# Matching a target mean nearest-neighbour distance within crystals that contain calcium

Using r2SCAN in GPAW, the mean nearest-neighbour distance was computed candidate by candidate to find, among 14 crystals that contain calcium, one at 2.88 Å within 0.04 Å.

The mean atomic mass, already known for every candidate, is listed in the following table.

```
candidate          mean atomic mass (u)
CaTiO3 (Pnma)                        27
CaF2 (rutile)                        26
CaTiSO2 (P4/mmm)                     30
Ca2SnPbO6 (Fm-3m)                    50
CaP6 (Pm-3m)                         32
Ca4Cl5F3 (P-43m)                     33
CaCN2 (P6_3/mmc)                     20
BaSrCaWO6 (I-4)                      54
Ca2TeSe (R3m)                        72
BaCaFeH6 (F-43m)                     27
CaPbO3 (I4/mcm)                      59
CaGa2 (P6/mmm)                       60
Ca2LaGeP (P4mm)                      65
CaCuPt4 (Cmmm)                      147
```

Among crystals that contain calcium, a higher mean atomic mass had mostly gone with a larger mean nearest-neighbour distance in earlier results, and this was used to select the next candidate.

The search started with Ca2SnPbO6 and obtained 2.19 Å. As the result was too low, Ca2TeSe followed, with a higher mean atomic mass of 72 u. It gave 2.90 Å. The search among crystals ended here, as this candidate matched the target within the tolerance.